The aim was to find the share of As replaced by P at which the volume per atom of GaAs (zinc blende) reached 22.94 Å³, within 0.10 Å³. This was answered with MACE-MPA-0 calculations in MACE. Only the settings 0, 25, 50, 75 and 100 % were available for the runs.

The search began at 0 %, which gave 23.63 Å³. After the first run at an extreme setting gave a value that was too high, the search was limited to settings on one side. The result for 25 % was 22.89 Å³. The value lay within the tolerance, which ended the search.